I wanted to find, among 15 films with (010) faces, one with a surface energy of 1.043 J/m² give or take 0.080 J/m². Each candidate was calculated in turn with PET-OMat-S in UPET. I collected the mean nearest-neighbour distance of the candidates from earlier calculations in this table:

| candidate | crystal structure | film | mean nearest-neighbour distance (Å) |
|---|---|---|---|
| GeSnSb2Te5(010) | Cm | 6.2 Å | 2.829 |
| Pb5TeS4(010) | C2/m | 6.5 Å | 2.769 |
| GeSn(010) | Fmmm | 10.9 Å | 2.736 |
| WMo2C3(010) | Cm | 4.3 Å | 2.076 |
| TiTaSiGe(010) | Cm | 5.4 Å | 2.525 |
| TiAl(010) | C2/m | 4.4 Å | 2.664 |
| NiPtSiGe(010) | P2_1/m | 7.1 Å | 2.318 |
| GaCoCuAs(010) | Pmn2_1 | 17.3 Å | 2.383 |
| Ge2SiN4(010) | P2_1/m | 7.6 Å | 1.749 |
| HfO2(010) | P2_1/c | 5.2 Å | 1.968 |
| Fe3Co2(010) | Fmmm | 7.9 Å | 2.422 |
| MnCoP2(010) | Pmn2_1 | 15.3 Å | 2.246 |
| InSn(010) | C2/m | 5.7 Å | 2.963 |
| InNi2Sb(010) | Pmn2_1 | 18.3 Å | 2.563 |
| CoNiSiGe(010) | Pmc2_1 | 17.5 Å | 2.295 |

In earlier results for films with (010) faces, the ones with a larger mean nearest-neighbour distance mostly had a lower surface energy, which is what I used here.

I started with NiPtSiGe(010), which gives 1.307 J/m².

With the value too high, the next candidate is Fe3Co2(010), with a larger mean nearest-neighbour distance (2.422 Å). It yields 2.355 J/m².

That result for Fe3Co2(010) goes against the trend, so the mean nearest-neighbour distance alone doesn't decide it. I continued from this point. Since the value is too high, the next choice is InSn(010), whose mean nearest-neighbour distance is larger at 2.963 Å. The result is 0.294 J/m².

Linearly, the last two results point to a mean nearest-neighbour distance of about 2.766 Å. The nearest remaining crystal is Pb5TeS4(010) with 2.769 Å. It comes out at 0.466 J/m².

The value is too low, so InNi2Sb(010) is tried next for its smaller mean nearest-neighbour distance of 2.563 Å. It gives 1.011 J/m².

This crystal is the one I was searching for.